Using r2SCAN in the unnamed code, we look for the share of Se replaced by Te that brings the density of InCuSeS (P1) to 5.45 g/cm³, within 0.01 g/cm³. Here the calculation accepts only a few settings, namely 0, 25, 50, 75 and 100 %.

The first run, at 0 %, gives 5.25 g/cm³. Our first choice is the setting at one end of the range, and the result is too low. Only one side is left to search. We continue with 50 %, which gives 5.39 g/cm³. If we draw a straight line through the last two results, it hits the target near 71 %. At 75 %, the nearest setting, we obtain 5.45 g/cm³. With this value inside the tolerance, the search is complete after three runs.

The following table gathers each of these runs in the sequence we performed them.

```
share replaced (%)  density (g/cm³)
0                              5.25
50                             5.39
75                             5.45
```